Screening crystals of two elements for a given elastic constant C13

My goal was to find, among 12 crystals of two elements, one whose elastic constant C13 comes to 217.2 GPa within 5.0 GPa. I ran HSE06 calculations in the unnamed code for one candidate at a time.

Here is the volume per atom for each candidate, taken from earlier calculations:

| candidate | structure | volume per atom (Å³) |
|---|---|---|
| NbO2 | I4_1/a | 11.6 |
| ZnO | wurtzite | 11.9 |
| Pd3Se2 | R32 | 18.8 |
| Lu2C | R-3m | 21.0 |
| WSi2 | I4/mmm | 13.4 |
| Al5Mo | R32 | 15.2 |
| V2In | I4/mmm | 15.7 |
| RuO2 | rutile | 10.2 |
| NbAu3 | P4/mmm | 17.4 |
| AlCu2 | I4/mmm | 12.7 |
| NbPt2 | I4/mmm | 16.0 |
| Au4W | I4/m | 16.9 |

The choice was guided by earlier results on crystals of two elements: those with a larger volume per atom mostly have a lower elastic constant C13.

1. I started with Au4W, whose elastic constant C13 came out at 166.6 GPa.
2. Too low. Next I took WSi2, whose volume per atom is smaller (13.4 Å³), and got 99.2 GPa.
3. With WSi2 I ended up further from the target, which the rule of thumb didn't predict. Other factors besides volume per atom must matter. I kept going. As the last result was too low, the search moved to a smaller volume per atom and took NbO2 (11.6 Å³), giving 176.6 GPa.
4. Joining the last two results with a straight line, I expected the target at a volume per atom of roughly 10.7 Å³. So I took RuO2 (10.2 Å³) and got 214.1 GPa.

So this one fits, and I did not need to look further.